Target band gap of SnS2 (CdI2 type) and the corresponding number of layers

A band gap of 1.90 eV, within 0.01 eV, was sought for SnS2 (CdI2 type) by varying the number of layers. All runs were performed with r2SCAN+D3(BJ) in GPAW 26.7.0. Relaxation of the crystal structures had been carried out with PBE+D3(BJ) before these calculations. Results can be obtained at 1, 2, 3 and 4 layers, and at no other settings.

The search was begun at 2 layers, where 1.85 eV was obtained.

As the value was too low and the direction of change was not yet known, a second run was made at 4 layers. It gave 1.73 eV.

Reversing the direction, a run was made at 1 layer, which yielded 1.90 eV.

As this falls within the tolerance, no further settings were examined.